I looked for a crystal among 15 crystals that contain oxygen with a transverse speed of sound of 1.9 km/s, give or take 0.1 km/s. Each candidate was calculated in turn with SevenNet-l3i5 in SevenNet 0.13.0.

Earlier calculations already give the volume per atom for all candidates. Here they are:

```
candidate          structure  volume per atom (Å³)
CeO2                fluorite                 13.60
Al2CdGeO6                 R3                 10.02
Hf2TiNbO8               Cmm2                 12.16
Al2RuBiO6                 R3                 10.67
PbTiO3      cubic perovskite                 12.52
BaCaNb2O6             P4/mmm                 13.82
HfPbO2F2                 R3m                 14.23
La3ZrO                 Pm-3m                 26.27
ZnCdGeSnO6                R3                 11.92
TiGe2O6                   C2                 16.35
Ba2GePbO6             P4/mmm                 14.67
Ba2Sb2O5              P2_1/c                 18.97
Zn2CdSnO4                 P1                 14.86
Ba2ScHfO6              Fm-3m                 14.93
SrMgC2O6              Pmc2_1                 11.71
```

I chose the next candidate using a trend from earlier results for crystals that contain oxygen: where the volume per atom is larger, the transverse speed of sound is mostly lower.

I began with BaCaNb2O6 and got 3.4 km/s. Since the result is above the target, I picked Ba2Sb2O5, with a larger volume per atom of 18.97 Å³. Its result is 1.9 km/s. This crystal fits the target within the tolerance, and I stopped the search after two runs.